Selecting one of the films with (110) faces by its ionisation energy

In this exercise, the ionisation energy of 11 films with (110) faces is calculated candidate by candidate with HSE06 in VASP, until one is found at 4.3 eV within 0.1 eV. Before these calculations, the structures were relaxed with a different method, r2SCAN.

Earlier work has established the band gap of all candidates. The values are as follows.

| candidate | crystal structure | film | band gap (eV) |
|---|---|---|---|
| CsCl(110) | CsCl type | 8.4 Å | 5.3 |
| CsNa2Bi(110) | Heusler | 11.5 Å | 0.5 |
| NbN(110) | I4_1md | 7.1 Å | 0.5 |
| SnPbTe2(110) | P4/mmm | 9.5 Å | 0.7 |
| YAuSn(110) | half-Heusler | 4.7 Å | 0.7 |
| Cs2PtH3F3(110) | Fmm2 | 6.2 Å | 4.1 |
| InAs(110) | zinc blende | 6.4 Å | 1.1 |
| TaAs(110) | I4_1md | 6.1 Å | 0.2 |
| ZnSnAs2(110) | I-42d | 4.1 Å | 1.6 |
| Mg2Si(110) | antifluorite | 4.5 Å | 1.1 |
| AlSb(110) | zinc blende | 6.5 Å | 0.6 |

For films with (110) faces, earlier results indicate that the ionisation energy is mostly higher where the band gap is larger. The choice of candidate is guided accordingly.

1. Starting with InAs(110), we obtain 5.3 eV.
2. Since the value is too high, the next candidate should have a smaller band gap. We choose CsNa2Bi(110) (0.5 eV), which gives 2.5 eV.
3. This is too low, so a crystal with a larger band gap is taken next: SnPbTe2(110), with a band gap of 0.7 eV. It gives 4.4 eV.

The value is within the tolerance of the target, and this crystal is the one sought.